Objective: identify which of 12 crystals of space group Cmcm has a volume per atom of 17.0 Å³, within 0.6 Å³. The volume per atom is calculated with PBE in VASP, one candidate at a time. Known mean atomic mass for all candidates:

```
candidate  mean atomic mass (u)
SiB                        19.4
CaC                        26.0
SiC                        20.0
H                           1.0
Ti                         47.9
InAs                       94.9
In                        114.8
WSn                       151.3
Au                        197.0
SrTi2O4                    35.3
CaSn2O5                    44.7
TbO                        87.5
```

Among crystals of space group Cmcm, mean atomic mass and volume per atom mostly rise together in earlier results: a higher mean atomic mass goes with a larger volume per atom. The search uses this.

Candidate 1: InAs. Result: 24.2 Å³. To bring the value down, a crystal with a lower mean atomic mass is taken: SiB, at 19.4 u. Its result is 10.4 Å³. A straight line through the last two results places the target at a mean atomic mass of about 55.5 u. Of the remaining candidates, Ti is nearest, at 47.9 u, and gives 17.3 Å³. The target of 17.0 Å³ is met by this crystal, and the search stops here.